### Finding the thickness of a film with (100) faces that gave ZnSiN2 (Pna2_1) a set surface energy

Calculations with PBEsol in GPAW 26.7.0 were used to find the thickness of a film with (100) faces that brought the surface energy of ZnSiN2 (Pna2_1) to 1.861 J/m², within 0.010 J/m². Settings available for the runs: 5.2, 7.9, 10.5 and 13.1 Å. Nothing in between could be run.

The series began at 10.5 Å, with a result of 2.082 J/m². Too high. With only one point the direction was not known, so a second run followed at 13.1 Å, giving 2.087 J/m². The result moved away from the target, so the setting was changed to 7.9 Å, on the other side. Result: 2.050 J/m². The last step went the right way but not far enough, so the next run was at 5.2 Å, further on. It gave 1.859 J/m². This result was close enough to the target of 1.861 J/m², within the tolerance, and the search was finished.